## Selecting a crystal by elastic constant C12 among crystals that contain lead

We seek, among 8 crystals that contain lead, one whose elastic constant C12 is 42.33 GPa within 1.00 GPa, calculating the elastic constant C12 of one candidate at a time with r2SCAN in GPAW. Values of formation energy from earlier calculations are as follows.

| candidate | formation energy (eV/atom) |
|---|---|
| MgSnPbTe3 (P3m1) | −0.56 |
| Pb3TeSeS (P3m1) | −0.60 |
| PbSe (rock salt) | −0.67 |
| Mn3Pb (Cu3Au type) | 0.20 |
| BaPb2 (CdI2 type) | −0.66 |
| Rb2PbCl6 (Fm-3m) | −1.58 |
| Ga2CdPbAs4 (I-42m) | −0.24 |
| KPbCl3 (cubic perovskite) | −1.64 |

Trend for crystals that contain lead from earlier results: higher formation energy, mostly higher elastic constant C12. The candidates are chosen accordingly.

1. First, Mn3Pb. Result: 49.31 GPa.
2. Too high. Next candidate, lower in formation energy: MgSnPbTe3 (−0.56 eV/atom), with 28.01 GPa.
3. The last two results, joined by a straight line, place the target near a formation energy of −0.05 eV/atom. Ga2CdPbAs4, with −0.24 eV/atom, comes nearest and gives 46.97 GPa.

Result: no crystal found. From the results so far and the rule that guided the search, the wanted crystal should have a formation energy between −0.56 eV/atom and −0.24 eV/atom. No untried candidate lies in this interval. Closest result: Ga2CdPbAs4, with 46.97 GPa.